**Progress report: searching crystals that contain tin for a chosen density**

We are looking for a crystal among 12 crystals that contain tin whose density is 6.51 g/cm³, to within 0.30 g/cm³. Each candidate is calculated with LDA in GPAW, one after the other. Below is the mean atomic mass of each candidate, which is available before any of the new calculations.

```
candidate,mean atomic mass (u)
Cu2HgSnSe4 (I-42m),95.3
YAu2Sn (Heusler),150.4
GeSn2C (Pmn2_1),80.5
BaSnS2 (P2_1/c),80.0
Ge3Sn5 (P-43m),101.4
SnO2 (P2_13),50.2
WSnO5 (I4mm),54.6
Si6GeSn (P-42m),45.0
Ge3SnPb4 (Pmm2),145.7
Si5Sn (P3m1),43.2
Si6GeSn (R3m),45.0
ZnAu2SnO4 (P-3m1),80.3
```

Among crystals that contain tin, a higher mean atomic mass has mostly gone together with a higher density in earlier results. That trend helps decide which candidate to try next. For the first candidate, Ge3SnPb4, the result is 7.63 g/cm³. The target lies lower, so we went to a crystal with a lower mean atomic mass: Cu2HgSnSe4, at 95.3 u, which gives 6.76 g/cm³. The target is reached by Cu2HgSnSe4, at 6.76 g/cm³. In total the search took two runs.